Searching crystals that contain caesium for a chosen band gap

Which of 11 crystals that contain caesium has a band gap of 1.581 eV, within 0.100 eV? We calculate the band gap for one candidate at a time, with LDA in CP2K 2026.2. The atomic positions and cells had been relaxed with r2SCAN before these runs. The known values of the mean atomic mass are these:

| candidate | structure | mean atomic mass (u) |
|---|---|---|
| Cs2Al2As2O7 | Imm2 | 45 |
| CsK2NaCl4 | Amm2 | 47 |
| CsLaAs | Imm2 | 116 |
| Cs2CdSeSO6 | R3m | 53 |
| CsCdF3 | cubic perovskite | 60 |
| Cs2MnTe2 | Ibam | 115 |
| CsNiCl3 | P6_3/mmc | 60 |
| CsAgCl2 | Cmcm | 78 |
| CsCrS2 | R-3m | 62 |
| CsInCl2 | Cmcm | 80 |
| CsCuCl2 | Cmcm | 67 |

For crystals that contain caesium, earlier results link mean atomic mass and band gap. Where the mean atomic mass is higher, the band gap is mostly smaller. This helps us pick candidates.

Our first choice is Cs2MnTe2. The calculated band gap is 1.181 eV. The value is below the target. Next comes CsInCl2, whose mean atomic mass is lower at 80 u. The result is 1.553 eV. This crystal meets the target of 1.581 eV. The search ends after two runs.